Using the pressure to reach a given Grüneisen parameter for BeO (wurtzite)

For BeO (wurtzite), which pressure gives a Grüneisen parameter of 1.00, to within 0.01? Calculations with PET-OMAD-S, run in UPET, will tell us. The set of available settings is limited to 0, 3, 6 and 12 GPa.

At 12 GPa, the first calculation gives 0.71.

At the extreme setting the value is too low. With no setting further out to try, the search has to continue on the opposite side, and 3 GPa is the next candidate. Its result is 0.98.

That moved the value the right way, though not far enough. Going further, to 0 GPa, gives 1.00.

That is within the tolerance, so the search finishes after three runs.